For WP2 (C2/m), the strain along [001] under uniaxial stress that gives a volume per atom of 14.65 Å³, within 0.01 Å³, is sought with PBEsol calculations in GPAW 26.7.0. Only the settings 0, +1, +2 and +3 % are available for runs.

Run one: 0 %, with 14.46 Å³.

So far the result is too low, and stretching a crystal usually gives it more volume. The search therefore moves to +2 %: 14.58 Å³.

A linear estimate from the last two runs puts the target near +3.2 %. The closest setting, +3 %, yields 14.65 Å³.

This is within tolerance of the target, 14.65 Å³, and the search ends after three runs.